**Search over pressure for a target band gap in LiCl (rock salt)**

Calculations with r2SCAN+D3(BJ) in GPAW serve to locate the pressure at which LiCl (rock salt) reaches a band gap of 7.67 eV, within 0.01 eV. Only the settings 0, 2.5, 5 and 7.5 GPa were available for the runs.

The first run, at 0 GPa, gives 7.45 eV.

A value below the target came from the very first run, which used an extreme setting. Only the settings on the opposite side are left, and 5 GPa is tried next, giving 7.67 eV.

Here the target of 7.67 eV is met within the tolerance, after two runs in total.